## InCuTe2 (I-42d): finding the pressure that gives the wanted volume per atom

For InCuTe2 (I-42d), which pressure gives a volume per atom of 27.130 Å³? A result within 0.100 Å³ counts. We find out with PBEsol in Quantum ESPRESSO 7.5. Only a fixed set of settings can be run: 0, 1.5, 3 and 6 GPa.

We start at 0 GPa. The result is 29.716 Å³. With the value too high, we look to what we know: pressure lowers the volume per atom. This points to 1.5 GPa, which gives 28.865 Å³. A straight line through the last two runs reaches the target at about 4.6 GPa. The nearest available setting is 6 GPa. It gives 27.074 Å³. That falls within the tolerance. We are done after three runs.